### Finding the biaxial strain in the (001) plane at which Ta (bcc) reaches a target basal-plane Drude plasma energy

We search for the biaxial strain in the (001) plane at which the basal-plane Drude plasma energy of Ta (bcc) equals 8.92 eV within 0.02 eV, using PBEsol in the unnamed code. Runs can only be done at -1, -0.5, +0.5 and +1 %. Nothing in between is available.

At -0.5 %, the first calculation yields 9.18 eV. The first value lies above the target. Which way to move is not yet known, so a second run follows at +1 %, with 8.91 eV. That is close enough to the target of 8.92 eV, so the search stops here after two runs. Between the runs, interpolation gives about +0.944 % as the point of exactly 8.92 eV.